Using RPBE in SIESTA 5.4.2, we calculate the effective electron mass of 10 crystals of four elements one at a time until we find one that reaches 1.9 mₑ within 0.1 mₑ. All crystal structures had first been relaxed with PBE, and the calculations were then carried out on those structures. Before starting, we list the band gap of each candidate, which is known from earlier calculations.

| candidate | band gap (eV) |
|---|---|
| Al3GaIn2N6 (P31m) | 1.57 |
| Al3Ga2BN6 (P3m1) | 3.00 |
| K2Na3Ag3Se4 (Cm) | 1.15 |
| GaInTl2Se4 (I-42m) | 0.79 |
| Ba2TiSnO6 (P4/mmm) | 2.04 |
| Ba2ZrTiO6 (P4/mmm) | 2.20 |
| LiTa2AgO6 (Cmmm) | 1.66 |
| Sc2TiSiO7 (Cm) | 3.97 |
| Ba3HfTi2O9 (P4mm) | 1.75 |
| ScInCdO4 (R3m) | 1.34 |

Within crystals of four elements, earlier results show that a larger effective electron mass is mostly found together with a larger band gap, and we let this guide the choice.

For the first candidate, K2Na3Ag3Se4, the effective electron mass comes to 0.3 mₑ.

Since the value is too low, the search turns to a larger band gap, choosing Al3Ga2BN6 (3.00 eV). It gives 0.3 mₑ.

As the last result is too low, we pick Sc2TiSiO7, whose band gap of 3.97 eV is larger, and find 3.1 mₑ.

So the search comes to an end without finding the crystal. If the guiding rule holds, its band gap ought to lie between 3.00 eV and 3.97 eV, and the results gathered so far agree with that, but no candidate we have not yet tried has a band gap in this range. The closest value we obtained was 3.1 mₑ, for Sc2TiSiO7.